At which biaxial strain in the (110) plane does the band gap of Y2O3 (P-42_1c) reach 4.88 eV, within 0.01 eV? Calculations with HSE06@PBE in GPAW answer this. The geometries come from an earlier relaxation with r2SCAN. Calculations are available only at the following settings: 0, +0.8, +1.6 and +2.4 %.

A first calculation at 0 % yields 4.94 eV.

Starting at an extreme setting gave a value above the target. The remaining candidates therefore all lie on one side, and +1.6 % is tried next. The result is 4.88 eV.

After two runs, the setting +1.6 % gives 4.88 eV and meets the target of 4.88 eV.